Our question concerns GeO2 (P3_221): which thickness of a film with (0001) faces yields a minimum direct gap of 3.5 eV within 0.1 eV? We proceed by running r2SCAN calculations in VASP. Since calculations could be done at 5.7, 7.6, 9.5 and 11.4 Å only, the question must be answered among these values.

The search opens with a run at 9.5 Å, which gives 4.3 eV.

We are above the target, but one result is not enough to fix the direction. A run at 7.6 Å gives 3.5 eV.

We have thus reached 3.5 eV within the tolerance, and the search finishes here.